The search looks among 12 crystals of space group Imm2 for one with a density of 4.461 g/cm³, within 0.300 g/cm³. Candidates are calculated one by one with r2SCAN in VASP. For each candidate, the mean atomic mass is known in advance:

| candidate | mean atomic mass (u) |
|---|---|
| HfTaNbC3 | 81.4 |
| Ti2SeS | 51.7 |
| Ti2VW3N6 | 65.2 |
| KAlRu2O6 | 36.4 |
| Hf2AlC | 99.0 |
| HfTi2CN2 | 52.4 |
| Zr2SeS | 73.4 |
| Ta3WN4 | 97.8 |
| GeSn5C4 | 71.4 |
| Si3Ge2 | 45.9 |
| TaNb2CN2 | 67.8 |
| ZrFePbBiO6 | 65.9 |

Among crystals of space group Imm2, a higher mean atomic mass has mostly gone with a higher density in earlier results. The search uses this to pick the next candidate. Hf2AlC comes first and gives a density of 10.619 g/cm³. With the value too high, the next candidate is ZrFePbBiO6, with a lower mean atomic mass (65.9 u). It yields 7.710 g/cm³. Since the value is above the target, Si3Ge2 is chosen for its lower mean atomic mass of 45.9 u. Its result is 3.619 g/cm³. By a straight line through the two latest results, the target lies near a mean atomic mass of 50.0 u. The nearest remaining candidate is Ti2SeS, with 51.7 u, which gives 5.357 g/cm³. The results so far and the rule guiding the search place the wanted crystal at a mean atomic mass between 45.9 u and 51.7 u. No untried candidate falls in this range. The closest result was that of Si3Ge2, at 3.619 g/cm³.